A series of revPBE calculations in VASP was undertaken to establish the volume per atom at which the pressure of P (bcc) lies within 0.6 GPa of -3.9 GPa. It should be noted that results can be obtained only at 13.218, 13.793, 14.368 and 14.942 Å³.

The initial run was made at 13.793 Å³ and produced 3.6 GPa. Because a smaller volume means a higher pressure, a value that is too high indicates which side of the range to pursue. The run at 14.942 Å³ was chosen on that basis and yields -3.8 GPa. The tolerance is met, and the search is accordingly closed.